## Identification of a crystal with a given formation energy among crystals of space group Imm2

Among 13 crystals of space group Imm2, we seek a crystal whose formation energy equals −2.01 eV/atom to within 0.10 eV/atom. Candidates are calculated one after the other with PBEsol, using VASP 6.6.1. For each candidate, the table below gives the mean nearest-neighbour distance obtained in previous calculations.

<table>
<tr><th>candidate</th><th>mean nearest-neighbour distance (Å)</th></tr>
<tr><td>Ba2Si3</td><td>2.74</td></tr>
<tr><td>Si3Sn2C</td><td>2.21</td></tr>
<tr><td>Al2GaIn2As5</td><td>2.49</td></tr>
<tr><td>BaTi2SnO6</td><td>1.99</td></tr>
<tr><td>Mo3SiO4</td><td>2.15</td></tr>
<tr><td>Ti5NiSi3Ge3</td><td>2.43</td></tr>
<tr><td>Al2Ga2InAs5</td><td>2.48</td></tr>
<tr><td>YScAl2O6</td><td>1.93</td></tr>
<tr><td>HfTiSiGeO8</td><td>1.86</td></tr>
<tr><td>Cd5Te4S</td><td>2.70</td></tr>
<tr><td>ZrHfGa2P4F2</td><td>2.33</td></tr>
<tr><td>AlCo2Cu2</td><td>2.46</td></tr>
<tr><td>Ga2InAsP2</td><td>2.40</td></tr>
</table>

In earlier results for crystals of space group Imm2, the mean nearest-neighbour distance and the formation energy mostly rise together, a larger mean nearest-neighbour distance corresponding to a higher formation energy. This trend directs the search.

For Ba2Si3, the first candidate, the calculation gives −0.32 eV/atom. The result exceeds the target. The next candidate is therefore ZrHfGa2P4F2, whose mean nearest-neighbour distance is smaller at 2.33 Å. Its result is −0.99 eV/atom. The value lies above the target. Choosing a smaller mean nearest-neighbour distance, the next candidate is Mo3SiO4 at 2.15 Å, giving −1.07 eV/atom. This is too high, so a crystal with a smaller mean nearest-neighbour distance is taken next: YScAl2O6, with a mean nearest-neighbour distance of 1.93 Å. It gives −3.38 eV/atom. A linear estimate from the last two results puts the target near a mean nearest-neighbour distance of 2.06 Å. The closest remaining candidate is BaTi2SnO6, with 1.99 Å, which yields −2.80 eV/atom. No match was found. The mean nearest-neighbour distance of the wanted crystal should fall between 1.99 Å and 2.15 Å, judging by the results so far and the guiding rule, and no candidate left untried lies in that interval. Among the crystals computed in five runs, BaTi2SnO6 came closest, with −2.80 eV/atom.